The target is a minimum direct gap of 7.4 eV, within 0.2 eV, among 12 crystals of space group R-3m. Each candidate is calculated in turn with G0W0@PBE, using VASP 6.6.1. The geometries used here come from an earlier relaxation with PBEsol.

Each candidate's mean atomic mass, known beforehand, is given in the following table.

<table>
<tr><th>candidate</th><th>mean atomic mass (u)</th></tr>
<tr><td>Ba2PI</td><td>108.13</td></tr>
<tr><td>NaClF2</td><td>24.11</td></tr>
<tr><td>HgPtF6</td><td>63.71</td></tr>
<tr><td>CaMgS2</td><td>32.13</td></tr>
<tr><td>AgHF2</td><td>36.72</td></tr>
<tr><td>Ba2PCl</td><td>85.27</td></tr>
<tr><td>GaCuO2</td><td>41.32</td></tr>
<tr><td>CaSnS2</td><td>55.73</td></tr>
<tr><td>NaBrF2</td><td>35.22</td></tr>
<tr><td>NaScO2</td><td>24.99</td></tr>
<tr><td>NaIF2</td><td>46.97</td></tr>
<tr><td>GaAs</td><td>72.32</td></tr>
</table>

In earlier results for crystals of space group R-3m, crystals whose mean atomic mass is higher mostly had a smaller minimum direct gap. The search follows this rule within the family.

1. The search opens with Ba2PI, whose minimum direct gap comes out as 2.1 eV.
2. With the result too low, NaIF2 is chosen for its lower mean atomic mass of 46.97 u. It returns 5.9 eV.
3. Since the result falls short of the target, CaMgS2 follows, its mean atomic mass being lower at 32.13 u. The result is 5.2 eV.
4. With CaMgS2, the result moves the wrong way, which shows that mean atomic mass alone does not decide the outcome. Since the result falls short of the target, NaClF2 follows, its mean atomic mass being lower at 24.11 u. The result is 7.5 eV.

NaClF2 meets the target with 7.5 eV, after four runs.